At which share of Zn replaced by Mg does Zn3HgSe2S2 (Amm2) have a lattice parameter a of 4.05 Å, within 0.01 Å? Calculations with PBEsol in VASP provide the answer. Runs exist for 0, 33.3, 66.7, 83.3 and 100 % and for no other settings, so the question has to be answered on this grid.

A first calculation at 33.3 % yields 4.03 Å. Too low, then. To learn which way to go, a second run is made at 83.3 %, and it gives 4.12 Å.

The target is now enclosed by the runs at 33.3 % and 83.3 %. A run at 66.7 %, in between, gives 4.08 Å. The settings 33.3 % and 66.7 % are neighbours in the available range, and the target of 4.05 Å lies between their results, yet neither result falls within the tolerance. The closer of the two is 33.3 %, with 4.03 Å. A straight line between the two results reaches the target at about 47 %.